**Which of the crystals that contain oxygen has the wanted Young's modulus**

The search covers 11 crystals that contain oxygen and seeks a Young's modulus of 84 GPa, within 7 GPa. Each step is one PBE calculation in VASP. Earlier calculations give the formation energy of each candidate:

<table>
<tr><th>candidate</th><th>structure</th><th>formation energy (eV/atom)</th></tr>
<tr><td>EuO</td><td>rock salt</td><td>-2.8291</td></tr>
<tr><td>MgO</td><td>P6_3/mmc</td><td>-2.6944</td></tr>
<tr><td>BaNbAsO6</td><td>P312</td><td>-2.2914</td></tr>
<tr><td>NiBiO3</td><td>R3c</td><td>-0.9633</td></tr>
<tr><td>CdPdO2</td><td>Pmna</td><td>-0.7335</td></tr>
<tr><td>Li4SiO4</td><td>Cmcm</td><td>-2.3893</td></tr>
<tr><td>ZnO</td><td>wurtzite</td><td>-1.4371</td></tr>
<tr><td>HfWO4</td><td>P2_1</td><td>-2.5192</td></tr>
<tr><td>ZnSiO3</td><td>C2/m</td><td>-2.0550</td></tr>
<tr><td>SiO2</td><td>I4_1/amd</td><td>-2.5702</td></tr>
<tr><td>ScZnInO4</td><td>R3m</td><td>-2.1813</td></tr>
</table>

Earlier results for crystals that contain oxygen show that those with a higher formation energy mostly have a lower Young's modulus. This guides the choice.

First candidate: MgO, with 162 GPa. Too high, so next a crystal with a higher formation energy: ZnSiO3, at -2.0550 eV/atom. It gives 160 GPa. The value exceeds the target, so the choice moves to a higher formation energy. NiBiO3 (-0.9633 eV/atom) gives 144 GPa. The result is above the target. A higher formation energy is needed, so CdPdO2 (-0.7335 eV/atom) comes next and gives 66 GPa. All four runs are done, and none gives the wanted crystal. By the search rule and the results, its formation energy should be between -0.9633 eV/atom and -0.7335 eV/atom, but no untried candidate falls there. The closest result was 66 GPa, for CdPdO2.